## Matching a required density within crystals of space group I-4m2

The aim is to find which of 13 crystals of space group I-4m2 has a density of 5.35 g/cm³, to within 0.08 g/cm³. The density is calculated for one candidate at a time with PET-MAD-S 1.6 in UPET.

Each candidate's mean atomic mass is available beforehand and is given in the table.

```
candidate   mean atomic mass (u)
PdSi                       67.25
ZrTiSe4                    75.83
Cd5TeS4                    81.79
AlGa2Sb3                   88.62
Ge5C                       62.53
GeSb2S4                    63.48
GaB2P3                     30.71
Si4Ge5Sn                   59.42
LaSc2AlN4                  38.98
Ti4CN                      36.25
Zn4HgS5                    62.24
Cd5TeSe2S2                 91.17
Si5Sn                      43.19
```

Candidates are picked using a trend seen in earlier results for crystals of space group I-4m2, where a higher mean atomic mass mostly goes with a higher density. The first calculation, for Si5Sn, gives a density of 3.21 g/cm³. Since this lies below the target, the next candidate is AlGa2Sb3, with a higher mean atomic mass of 88.62 u. It gives 5.05 g/cm³. Too low, so Cd5TeSe2S2 is chosen next for its higher mean atomic mass of 91.17 u. Its result is 5.30 g/cm³. With this result the crystal sought has been found, and the search ends.